The aim is the pressure that brings the density of NbMoN2 (P-3m1) to 9.047 g/cm³, within 0.020 g/cm³. Calculations with SCAN in VASP 6.6.1 answer this. Calculations are available only at 0, 5, 10 and 15 GPa.

A first run at 0 GPa gives 8.702 g/cm³. The current value is too low, and pressure raises the density. Accordingly, 5 GPa is tried next and yields 8.826 g/cm³.

A linear estimate from the last two runs puts the target at about 13.9 GPa. The nearest setting available is 15 GPa, which gives 9.059 g/cm³. This meets the target within tolerance, which ends the search.